At which shear strain between [010] and [100] does the mean nearest-neighbour distance of Cs2Pb2BrCl5 (Cmmm) reach 2.9816 Å, within 0.0005 Å? PBEsol calculations in Quantum ESPRESSO answer this. Runs are possible at 0, +1.5, +3 and +4.5 %, and at no other setting.

We start at 0 % and obtain 2.9874 Å. The run at the extreme setting returns a value above the target. This leaves settings on one side only, and the next candidate there is +1.5 %. It yields 2.9825 Å. Still short of the target, we step further to +3 %, which returns 2.9801 Å. The target 2.9816 Å lies between the results for +1.5 % and +3 %, which are neighbouring settings, but neither result falls within the tolerance. The closest is +1.5 %, with 2.9825 Å. A straight line between the two results reaches the target at about +2.1 %.

The following table collects the runs in the sequence in which they are carried out.

```
strain (%)  mean nearest-neighbour distance (Å)
0                                        2.9874
1.5                                      2.9825
3                                        2.9801
```